### Dependence of the band gap of LiCl (rock salt) on the pressure

The aim is to find the pressure at which the band gap of LiCl (rock salt) reaches 6.623 eV, within 0.010 eV. Calculations with PBEsol in Quantum ESPRESSO are used to answer this. Calculations are available only at the settings 0, 2, 4 and 6 GPa.

At 0 GPa, the first calculation yields 6.349 eV. The result of the first run, made at an end of the range, is too low. Only settings on one side are left, and 4 GPa comes next, giving 6.654 eV. The runs at 0 GPa and 4 GPa enclose the target, so 2 GPa, which lies between them, is tried next and gives 6.622 eV. Since this value is within the tolerance of the target value, no further runs are needed. If the results are interpolated, the setting that gives exactly 6.623 eV is about 2.06 GPa.